# Screening films with (110) faces by minimum direct gap

One at a time, 11 films with (110) faces are calculated with r2SCAN in the unnamed code until one has a minimum direct gap of 2.372 eV, within 0.100 eV. The mean nearest-neighbour distance of every candidate is already known from earlier calculations. The values are these.

```
candidate	crystal structure	film	mean nearest-neighbour distance (Å)
Cs3AlF6(110)	Fm-3m	6.5 Å	2.1354
AgGaS2(110)	I-42d	6.0 Å	2.2833
HgTe(110)	zinc blende	6.9 Å	2.7948
SnPbO3(110)	Cmcm	9.3 Å	2.0905
SnSeS(110)	Imma	8.1 Å	2.5611
AlN(110)	zinc blende	9.3 Å	1.8409
MgZnTe2(110)	I-42d	15.5 Å	2.6609
K2O(110)	antifluorite	4.5 Å	2.5603
CdS(110)	zinc blende	18.5 Å	2.5144
ScPdSb(110)	half-Heusler	8.9 Å	2.6603
Mg2SbN3(110)	Cmc2_1	15.4 Å	1.9901
```

Earlier results suggest a rule for films with (110) faces. Those with a larger mean nearest-neighbour distance mostly show a smaller minimum direct gap, and the next candidate is picked accordingly. Starting with ScPdSb(110), the result is 0.186 eV. Since the value is too low, AgGaS2(110) is chosen for its smaller mean nearest-neighbour distance of 2.2833 Å. Its result is 2.381 eV. Having found the crystal that meets the target, the search stops after two runs.